### Volume per atom across crystals of space group I-4m2: locating a wanted value

This search goes through 9 crystals of space group I-4m2 to find one whose volume per atom is 24.0 Å³, within 0.4 Å³. Candidates are run one at a time with PBEsol in SIESTA 5.4.2. Each candidate's mean atomic mass is known in advance. The values are:

<table>
<tr><th>candidate</th><th>mean atomic mass (u)</th></tr>
<tr><td>VWMo2Si8</td><td>54.28</td></tr>
<tr><td>SiPb</td><td>117.64</td></tr>
<tr><td>TaWMo2Si8</td><td>65.11</td></tr>
<tr><td>NbWMo2Si8</td><td>57.78</td></tr>
<tr><td>GaIn2P3</td><td>65.38</td></tr>
<tr><td>KInF4</td><td>38.32</td></tr>
<tr><td>Zn5SeS4</td><td>53.41</td></tr>
<tr><td>RbCa2AsSe</td><td>63.90</td></tr>
<tr><td>WSi2SnO8</td><td>40.56</td></tr>
</table>

The search is guided by a trend seen in earlier results for crystals of space group I-4m2. Those with a higher mean atomic mass mostly also have a larger volume per atom. First up is NbWMo2Si8, with a result of 13.6 Å³. That is too low, so the next candidate has a higher mean atomic mass: GaIn2P3, with 65.38 u. It gives 23.9 Å³. Its result is within the tolerance, so the search stops here with this crystal as the answer.